Selection of a crystal with a chosen minimum direct gap from crystals that contain magnesium

Candidates from a set of 11 crystals that contain magnesium are calculated in turn, with rev-vdW-DF2 in CP2K 2026.2, until one has a minimum direct gap within 0.200 eV of 3.496 eV. The geometries come from an earlier relaxation with r2SCAN.

Known values of mean atomic mass for the candidates are listed below.

```
candidate  structure  mean atomic mass (u)
MgCd2HgS4      I-42m                 72.24
Mg4TiSiO8       P3m1                 21.51
MgSiN2        Pna2_1                 20.10
MgZnO2          C2/m                 30.42
MgZnSeS         P3m1                 50.18
Mg4ZrSnO8       P2/m                 31.08
Mg2SiH2O5       Imm2                 15.87
NaMgF3          Pnma                 20.86
MgSc4ZnO8      F-43m                 28.39
Mg4SiGeO8       P3m1                 23.28
MgSO4           Cmcm                 20.06
```

Earlier results for crystals that contain magnesium show that those with a higher mean atomic mass mostly have a smaller minimum direct gap. This guides the choice.

The search starts with MgCd2HgS4, which gives 1.075 eV. The value lies below the target. Next comes MgZnSeS, which has a lower mean atomic mass, namely 50.18 u, and gives 1.774 eV. This is too low, so a crystal with a lower mean atomic mass is next: Mg4ZrSnO8, with 31.08 u. It gives 3.570 eV. The result matches the target of 3.496 eV within the tolerance. This crystal is the one looked for.